Which of 10 crystals with the fluorite structure has a formation energy of −2.727 eV/atom, to within 0.030 eV/atom? We calculate the formation energy for one candidate at a time, using PBE+D3(BJ) in VASP 6.6.1.

From earlier calculations we already know the volume per atom of each candidate:

```
candidate	volume per atom (Å³)
SrH2	16.33
CdCl2	23.02
CaH2	12.80
AgF2	13.17
ZrS2	19.84
CuCl2	18.81
HfSe2	22.73
ZrSe2	23.15
BaCl2	32.78
TaS2	17.76
```

Earlier results for crystals with the fluorite structure show that those with a larger volume per atom mostly have a lower formation energy. We use this to guide our choice. We begin with HfSe2, which gives a formation energy of −0.966 eV/atom. The result is above the target, so the next candidate should have a larger volume per atom. We choose BaCl2, with 32.78 Å³, and get −2.716 eV/atom. This is within the tolerance, so this crystal is the one we were looking for.